# A search over strain along [0001] under uniaxial stress for the wanted volume per atom of CuAg (R-3m)

The goal is a volume per atom of 14.300 Å³ for CuAg (R-3m), within 0.009 Å³. We look for the strain along [0001] under uniaxial stress that gives it. The runs use SCAN+rVV10 in VASP. There are runs at -1.5, -0.75, 0, +0.75 and +1.5 %. Those are the only settings we can use.

The first run is at 0 %. It gives 14.252 Å³. Right now we are too low. From physics, stretching a crystal usually gives it more volume. So the next run should use +0.75 %. That run gives 14.300 Å³. That is close enough to the target. The search took two runs.